A crystal with a mean nearest-neighbour distance of 2.18 Å within 0.04 Å is sought among 8 crystals that contain nitrogen. The calculations, performed one candidate at a time, employ r2SCAN+D3(BJ) in the unnamed code.

The following table gives the known mean atomic mass for all candidates.

\begin{tabular}{lr}
\hline
candidate & mean atomic mass (u) \\
\hline
GaAlN2 (P-4m2) & 31.18 \\
WMoN2 (P-3m1) & 76.95 \\
MoN (WC type) & 54.98 \\
ZnH10C10N2F4 (P2\_1/c) & 11.10 \\
Al5AsP3N (Imm2) & 31.68 \\
SiC3N4 (Pm) & 15.02 \\
H11C16N3 (P-1) & 8.18 \\
La4S3N2 (Pnnm) & 75.54 \\
\hline
\end{tabular}

Within crystals that contain nitrogen, a higher mean atomic mass has mostly been found together with a larger mean nearest-neighbour distance in previous results, and this observation informs which candidate is examined next. Calculation of the mean nearest-neighbour distance of GaAlN2, the first candidate, gives 1.90 Å. With the result too low, MoN is selected for its higher mean atomic mass (54.98 u). Its calculated value is 2.17 Å. Its result meets the target of 2.18 Å, so this is the crystal that was looked for.